The aim is to find the thickness of a film with (110) faces at which the density of states near the Fermi level of Ti2AlGa (Pmmm) reaches 1.10 states/eV per atom, to within 0.01 states/eV per atom. This is determined from calculations with vdW-DF-cx in SIESTA. The crystal structures were relaxed beforehand with PBE. Runs can be carried out at 4.6, 6.9, 9.3 and 11.6 Å, and nowhere in between.

A first run at 11.6 Å yields 1.08 states/eV per atom.

A value below the target from the first run, taken at an end of the range, leaves only one direction open. Next in that direction is 6.9 Å, with a result of 1.15 states/eV per atom.

The results at 6.9 Å and 11.6 Å bracket the target. A run at 9.3 Å, which lies between them, gives 1.10 states/eV per atom.

As this is within the tolerance around the target, the search ends.